### A search over the pressure for a chosen minimum direct gap of BAs (zinc blende)

Using HSE06@PBE in GPAW 26.7.0, we seek the pressure for which the minimum direct gap of BAs (zinc blende) comes to 4.182 eV, allowing a tolerance of 0.004 eV. All structures had previously been relaxed with PBEsol, a different method from the one used for the properties. Runs were possible at 0, 2.5, 5, 7.5 and 10 GPa and at no other settings, which limits the question to these points.

We begin at 0 GPa, which yields 4.096 eV. With the first run at a limit of the range and its value too low, the search could move in one direction only. It turned next to 5 GPa, and the result was 4.142 eV.

A linear estimate from the last two runs points to about 9.3 GPa, so we run at 10 GPa, the closest available setting, and obtain 4.183 eV. This lies within the tolerance, so the search ends here.